Which of 11 crystals that contain germanium has a minimum direct gap of 1.1 eV, within 0.1 eV? The minimum direct gap is calculated with PBEsol in SIESTA 5.4.2, one candidate at a time. The calculations used structures previously relaxed with PBE. Already available for all candidates is the mean atomic mass:

| candidate | mean atomic mass (u) |
|---|---|
| Hf5GeN8 (I-4) | 77 |
| Ge2SiN4 (Cc) | 33 |
| Si2GeSn3N8 (Pm) | 43 |
| GeSn5N8 (I-4) | 56 |
| TiGeO4 (P-4m2) | 31 |
| SiGe (Cm) | 50 |
| SiGeO4 (P2_1/c) | 27 |
| Zr2TiGeO8 (P-4m2) | 36 |
| Sc2SiGeO7 (Cm) | 28 |
| GeSn3O8 (C2/m) | 46 |
| Ge2SnTe2Se (P3m1) | 100 |

Earlier results for crystals that contain germanium show that those with a higher mean atomic mass mostly have a smaller minimum direct gap. This trend, which holds for crystals that contain germanium, was used to guide the choice.

First run, TiGeO4: minimum direct gap 1.8 eV. Since the result is too high, Si2GeSn3N8 follows, its mean atomic mass being higher at 43 u. It gives 1.0 eV. This crystal is the one sought, and the search ends here.